AlBN2 (Pmm2): adjusting pressure to reach a wanted lattice parameter a

At what pressure does the lattice parameter a of AlBN2 (Pmm2) come to 2.7462 Å, within 0.0010 Å? Calculations with r2SCAN+rVV10 in VASP 6.6.1 will settle this. We should keep in mind that runs can only be made at the following settings: 0, 2, 4, 6 and 8 GPa.

A first run at 4 GPa yields 2.7381 Å. The value so far is too low. Since pressure usually shortens the lattice parameters, the next setting should lie on the side this indicates, and so we take 0 GPa, which gives 2.7540 Å.

If we draw a straight line through the last two points, it meets the target near 2.0 GPa. We take 2 GPa, the closest setting we have, and obtain 2.7456 Å. The result is close enough to the target of 2.7462 Å, and no further runs are needed.